## The pressure at which Na3VAs2Cl2 (Fmm2) attains a given band gap

The pressure is sought at which Na3VAs2Cl2 (Fmm2) has a band gap of 0.318 eV, within 0.004 eV, using calculations with PBE in VASP 6.6.1. No settings other than 0, 0.5, 1 and 2 GPa were accessible to the calculations.

A first calculation at 0 GPa gives 0.494 eV. The first run, at the extreme end of the available settings, gives a value above the target, so only the settings on one side remain. The next is 0.5 GPa, which gives 0.329 eV. The direction was right but the step too small, so 1 GPa is tried next, giving 0.326 eV. By a linear estimate from the last two runs, the target lies at about 2.33 GPa. The nearest setting, 2 GPa, yields 0.317 eV. This falls within the tolerance, which concludes the search.